### Locating a given band gap among crystals of space group R3

To identify which of 9 crystals of space group R3 had a band gap of 4.555 eV within 0.200 eV, the candidates were calculated individually with r2SCAN in GPAW 26.7.0. Structural relaxation had been carried out separately, with LDA, prior to these calculations. The following table gives the mean atomic mass of each candidate, which was known before the search began.

```
candidate   mean atomic mass (u)
Li2TaVO6                   34.18
GaIn2BiO6                  60.43
Al2GaInSe6                 71.23
AlGa2InS6                  47.36
NaLiTaNbO6                 39.98
Ge7Sn                      78.39
Ge7C                       65.05
Sc2AlInO6                  32.77
Li2TaNbO6                  38.37
```

In earlier results for crystals of space group R3, crystals whose mean atomic mass was higher mostly had a smaller band gap. Candidates were chosen with this in mind.

The first calculation, for Li2TaVO6, yielded 2.713 eV.

As the value fell short of the target, the next candidate was Sc2AlInO6, whose mean atomic mass was lower at 32.77 u. The result was 4.447 eV.

The value agreed with the target of 4.555 eV, so this crystal was taken as the one sought.